I used MACE-MPA-0+D3(BJ) in MACE 0.3.16 to find which of 9 crystals that contain indium reaches a transverse speed of sound of 3.06 km/s. The tolerance was 0.08 km/s, and each run covered one candidate. Here is the mean nearest-neighbour distance of each candidate, taken from earlier calculations.

```
candidate            mean nearest-neighbour distance (Å)
Y5Sc3In4N12 (I-4m2)                               2.3046
GaIn3As2P2 (P-4m2)                                2.5345
InCdSbS (R3m)                                     2.6203
In3SbAs2 (Pm)                                     2.6766
AlInSe3 (R32)                                     2.5815
ScAlIn2O6 (R3)                                    1.9923
LaIn2AsO6 (P-3m1)                                 2.1791
ScZnInO4 (R3m)                                    2.0427
LiInO2 (R-3m)                                     2.2111
```

I went by a trend seen in earlier results for crystals that contain indium. Those with a larger mean nearest-neighbour distance mostly have a lower transverse speed of sound. The search began with ScAlIn2O6. That gives 3.80 km/s. The value is too high. Next came LiInO2, with a larger mean nearest-neighbour distance of 2.2111 Å. That gives 2.97 km/s. The linear estimate from the last two results points to a mean nearest-neighbour distance near 2.1874 Å. The closest remaining candidate is LaIn2AsO6, with 2.1791 Å. Its result is 2.61 km/s. LaIn2AsO6 took the result further from the target. That shows the mean nearest-neighbour distance is only a rough guide. To raise the result, we choose ScZnInO4, whose mean nearest-neighbour distance of 2.0427 Å is smaller. The calculation gives 3.03 km/s. That settles it, after four runs in total.